# Which of the films with (11-20) faces has the wanted surface energy

We look for a crystal among 9 films with (11-20) faces with a surface energy of 1.2 J/m². A result within 0.1 J/m² counts. Each candidate is calculated on its own with MACE-MPA-0 in MACE.

The table below lists the mean nearest-neighbour distance of each candidate. These values come from earlier calculations.

```
candidate,crystal structure,film,mean nearest-neighbour distance (Å)
AlAuSn2(11-20),P-3m1,4.5 Å,2.72
SrCd2SbP(11-20),P3m1,4.5 Å,2.76
PtTeSe(11-20),P3m1,5.9 Å,2.52
AgSnTeSe(11-20),R3m,6.3 Å,2.76
CdS(11-20),wurtzite,10.5 Å,2.53
MnAlPt(11-20),P6_3/mmc,8.6 Å,2.57
Zn2Hg3Te3Se2(11-20),R3m,6.7 Å,2.63
CdCu2Sn(11-20),P-6m2,6.3 Å,2.59
TiVCN(11-20),R3m,8.8 Å,2.00
```

I used a trend from earlier results for films with (11-20) faces. In these, a larger mean nearest-neighbour distance mostly comes with a lower surface energy.

Our first candidate is MnAlPt(11-20), with a calculated surface energy of 1.5 J/m².

That value is too high. We move to a larger mean nearest-neighbour distance and take Zn2Hg3Te3Se2(11-20), whose mean nearest-neighbour distance is 2.63 Å. The result is 0.1 J/m².

A linear estimate from the last two results gives a mean nearest-neighbour distance of about 2.58 Å. CdCu2Sn(11-20) is the closest of the remaining candidates, with 2.59 Å. It gives 0.7 J/m².

The search ends here without a match. From the results so far and the search rule, the wanted crystal should have a mean nearest-neighbour distance between 2.57 Å and 2.59 Å. None of the untried candidates has a mean nearest-neighbour distance in this range. The closest result was that of MnAlPt(11-20), with 1.5 J/m².